This search looks for the biaxial strain in the (010) plane that gives NbPb2BiO6 (Amm2) a minimum direct gap of 2.333 eV, within 0.004 eV. All runs use r2SCAN in the unnamed code. Calculations can be done for -3, -2, -1 and 0 % and for no other settings.

Starting point: 0 %. Result: 2.210 eV. An extreme setting was used for the first run. The value it gave was too low. The search can only move one way from there. -2 % came next. It gave 2.333 eV. Done. -2 %, with 2.333 eV. Total: two runs.